**Finding the biaxial strain in the (001) plane that gives HfSnPb2O6 (Pmm2) a chosen mean nearest-neighbour distance**

This section looks for the biaxial strain in the (001) plane that gives HfSnPb2O6 (Pmm2) a mean nearest-neighbour distance of 2.173 Å, allowing a tolerance of 0.001 Å. The calculations were carried out with CHGNet 0.3.0 in the chgnet package. The calculations were limited to the settings 0, +1.2, +2.4 and +3.6 %. Any answer therefore refers to one of these values rather than to a point in between.

I started at 0 %, which gives 2.154 Å.

It is known that stretching a crystal usually moves its atoms apart. As the result up to this point was too low, this pointed towards +1.2 %, which gave 2.162 Å.

The last two runs, joined by a straight line, point to about +2.9 %. At +2.4 %, the closest setting to that, the value is 2.167 Å.

A straight line through the last two runs reaches the target at about +3.8 %. The nearest available setting is +3.6 %, which gives 2.173 Å.

This is within the tolerance, so the search ended here.